**Search among crystals of space group P4mm for a target volume per atom**

The aim is to find, among 11 crystals of space group P4mm, one with a volume per atom of 16.958 Å³, within 0.200 Å³. Candidates are calculated one after the other with LDA in SIESTA.

The mean atomic mass of every candidate is already known and is listed below.

| candidate | mean atomic mass (u) |
|---|---|
| GeSnBr2O2 | 64 |
| MgZrO3 | 33 |
| Cs3TaNb2O9 | 61 |
| Li2Be2CS | 13 |
| CoAu2Sn | 143 |
| Li2Be2SiS | 15 |
| Li2Be2GeS | 23 |
| GeSnO2 | 56 |
| MgSn5O6 | 59 |
| BaPd2SeC | 88 |
| In2BiSb | 140 |

Earlier results for crystals of space group P4mm show that those with a higher mean atomic mass mostly have a larger volume per atom. This guides the choice of candidates. The first candidate is Li2Be2GeS. Its volume per atom comes out as 13.250 Å³. The value is too low. The candidate MgSn5O6 has a higher mean atomic mass, 59 u, and its result is 16.809 Å³. The crystal meets the criterion, so no further candidate is needed. Total: two runs.